Matching a chosen formation energy within crystals of space group Cm that contain selenium

The search covers 15 crystals of space group Cm that contain selenium, looking for a formation energy of -0.67 eV/atom give or take 0.03 eV/atom. Each candidate is calculated in turn, with r2SCAN in GPAW.

Below are the candidates and their already known mean atomic mass.

```
candidate      mean atomic mass (u)
Ti5Se3S                        56.5
MgZnSe2                        61.9
Ba4Y2ScInSe10                  93.1
Mg5PbSe4S2                     59.1
ZnCd5SeS5                      72.2
Pb6Te3SeS2                    147.4
ZnGaCuSe3                      72.6
Cd4TeSeS2                      90.0
Ta2Nb4Se15                     91.3
Zn2Cd3HgSe6                    95.2
Zn2Hg3Te4Se                   132.2
Cd3Pb9Te6SeS5                 133.6
Cd6Te5Se                      116.0
Na4SeS5                        33.1
SnPb2Te2Se                    144.5
```

In earlier results for crystals of space group Cm that contain selenium, the formation energy was mostly higher where the mean atomic mass was higher. This rule, limited to crystals of space group Cm that contain selenium, informs the selection.

First candidate: Mg5PbSe4S2. It gives -1.33 eV/atom. That is too low, so next comes a crystal with a higher mean atomic mass: Zn2Cd3HgSe6, at 95.2 u. It gives -0.69 eV/atom. This is the crystal that was looked for, so the search ends here.